Finding the biaxial strain in the (0001) plane at which the volume per atom of Zr2Hf2Ti3N7 (R3m) is 10.52 Å³, within 0.01 Å³, took several LDA calculations in VASP, which I describe below. I should add that I can only run the calculations at -0.75, 0, +0.75 and +1.5 % and at nothing in between.

To begin with I tried -0.75 %, which gave 10.33 Å³.

Since the value was too low and stretching a crystal usually gives it more volume, the sensible next step was +0.75 %. It gave 10.52 Å³.

Since this lies within the tolerance, the search was complete after two runs.